The task is to find, among 10 crystals of space group Imm2, one with a band gap of 1.24 eV within 0.05 eV. Candidates are calculated one after another using LDA in CP2K. The table below lists the formation energy of every candidate, taken from earlier calculations.

```
candidate  formation energy (eV/atom)
Al2In3P5                       −0.377
InB3N4                         −0.344
Si3Ge5Pb2                       0.136
AlGa2SbP2                      −0.314
Ga3As2P                        −0.358
SiGe5                           0.008
Zn3Se2S                        −0.766
In4BAsP4                       −0.004
Ga3Sb2P                        −0.208
In3SbAsP                       −0.148
```

For crystals of space group Imm2, previous calculations suggest that as the formation energy rises, the band gap tends to fall. We choose the next candidate on that basis.

1. First, Ga3As2P is calculated, giving a band gap of 0.82 eV.
2. To bring the value up, we pick a crystal with a lower formation energy: Al2In3P5, at −0.377 eV/atom. This gives 1.21 eV.

As this falls within the tolerance, the search ends with this crystal, after two runs in total.